Which of 13 crystals that contain rhenium has a density of 15.16 g/cm³, within 0.50 g/cm³? The density is calculated with PBE in VASP 6.6.1, one candidate at a time.

The mean atomic mass of each candidate is already known and is listed below:

```
candidate    structure  mean atomic mass (u)
Rb2Re           P6/mmm                119.05
Be3ReH            Pmmm                 42.85
ZrRe              R-3m                138.72
InReS4           F-43m                 71.55
Mg2Re           I4/mmm                 78.27
ReBi       zinc blende                197.59
Os2Re           P6/mmm                188.89
Mg3Re         P6_3/mmc                 64.78
LiReS2            R-3m                 64.32
MgReP3            C2/m                 60.69
SrRe2      cubic Laves                153.35
HfRe3       Cu3Au type                184.28
ReMoS4            I422                 68.40
```

Among crystals that contain rhenium, earlier results show that a higher mean atomic mass mostly goes with a higher density. We use this to choose the next candidate.

First, Os2Re is calculated, giving 21.19 g/cm³.

Too high. A lower mean atomic mass is needed, so Rb2Re (119.05 u) is next, giving 6.35 g/cm³.

Taking a straight line through the last two points, the target falls at a mean atomic mass of about 160.51 u. Nearest among the rest is SrRe2 at 153.35 u, giving 12.73 g/cm³.

Next, a linear estimate from the last two results gives a mean atomic mass of about 166.41 u, so HfRe3 (184.28 u) is calculated. It gives 18.68 g/cm³.

The search ends here with no crystal found. The results and the guiding rule indicate that reaching the target of 15.16 g/cm³ would need a mean atomic mass between 153.35 u and 184.28 u. None of the remaining candidates has a mean atomic mass in that interval. Closest was SrRe2, at 12.73 g/cm³.